## Tuning the energy above the undeformed crystal of Ti3Al (P6_3/mmc) through the uniaxial strain along y

For Ti3Al (P6_3/mmc), we search for the uniaxial strain along y that gives an energy above the undeformed crystal of 1.4 meV/atom, within 0.2 meV/atom, using r2SCAN as implemented in the unnamed plane-wave code. We compute this quantity only at -4.87, -1.37, -1.31 and -1.15 %.

The search begins at -1.37 %, which yields 2.0 meV/atom. The value so far is too high. Since the energy rises as the crystal is deformed further, the next run uses -1.15 %, which gives 1.4 meV/atom. The result meets the tolerance, and no further runs are needed.